## Target longitudinal speed of sound: a search over elemental crystals

We searched 11 elemental crystals for a longitudinal speed of sound of 3.425 km/s within 0.100 km/s, calculating one candidate at a time with CHGNet 0.3.0 in the chgnet package. Earlier calculations give the volume per atom of each candidate:

| candidate | structure | volume per atom (Å³) |
|---|---|---|
| Pt | fcc | 15.7 |
| Pt | R-3m | 15.7 |
| Ni | fcc | 10.8 |
| C | diamond | 5.7 |
| Si | R-3 | 18.5 |
| Ac | fcc | 45.4 |
| Y | fcc | 32.9 |
| Al | P6_3/mmc | 16.6 |
| Al | hcp | 16.6 |
| Al | fcc | 16.5 |
| Zr | P6/mmm | 23.2 |

For elemental crystals, earlier results mostly pair a larger volume per atom with a lower longitudinal speed of sound, and this guides the search. The first candidate is Al (fcc), with a longitudinal speed of sound of 4.848 km/s. Since the value is too high, we pick Zr with its larger volume per atom (23.2 Å³) and obtain 4.093 km/s. From a straight line through the last two points, the volume per atom should be near 29.1 Å³. We choose Y, with 32.9 Å³, and obtain 3.366 km/s. The target, 3.425 km/s, is met within tolerance, so the search ends with this crystal after three runs.